### Locating the biaxial strain in the (10-10) plane at which ZnCd3SeS3 (R3m) attains a prescribed band gap

We ask what biaxial strain in the (10-10) plane brings the band gap of ZnCd3SeS3 (R3m) to 1.09 eV, allowing a deviation of 0.01 eV. The answer is sought through calculations with revTPSS in VASP 6.6.1. It should be said that the structures were not relaxed in these calculations but had been relaxed beforehand with PBEsol. The calculations, however, can be carried out only at the settings 0, +0.8, +1.6 and +2.4 %, and the answer must therefore be sought among these values.

We begin at 0 %, where the calculation gives 1.27 eV. The search began at an end of the available settings, where the result proved too high. With every remaining option on the opposite side, the natural next step was +1.6 %, and it produced 1.15 eV.

Drawing a straight line through the last two points, one expects the target near +2.40 %. The run at +2.4 %, the nearest setting to this, yields 1.09 eV. This meets the target 1.09 eV within the tolerance, which concludes the search after three runs.